**Which of the films with (11-20) faces that contain antimony has the wanted ionisation energy**

Among 9 films with (11-20) faces that contain antimony, I look for one with an ionisation energy of 4.62 eV, within 0.02 eV, calculating one candidate at a time with PBEsol in the unnamed code.

Earlier calculations give the band gap for each candidate, listed below.

```
candidate          crystal structure                   film  band gap (eV)
Ga2SbAs(11-20)                   R3m                  8.3 Å            0.7
GaCdSbSe(11-20)                  R3m                  6.5 Å            0.8
GaInSbAs(11-20)                 P3m1                  8.6 Å            1.1
Ga4Sb2AsN(11-20)                   –  8 Å, N at the surface            0.3
GaInSb2(11-20)                   R3m                  6.7 Å            0.0
Al3InSb3As(11-20)                R3m                 17.3 Å            0.5
Ga2InB2Sb5(11-20)                R3m                  4.1 Å            1.0
ZnSnSbAs(11-20)                  R3m                  8.5 Å            0.2
Ga4BSb2As3(11-20)                R3m                  8.0 Å            0.5
```

For films with (11-20) faces that contain antimony, earlier results show the band gap and the ionisation energy mostly rising together. I use this to pick the next candidate.

My first calculation is for Al3InSb3As(11-20) and gives 4.71 eV.

The value is too high. Next is ZnSnSbAs(11-20), with a smaller band gap of 0.2 eV, and it gives 4.67 eV.

That is too high, so I take a crystal with a smaller band gap next: GaInSb2(11-20), whose band gap is 0.0 eV. It gives 4.62 eV.

This lies within the tolerance, so the search ends with this crystal after three runs.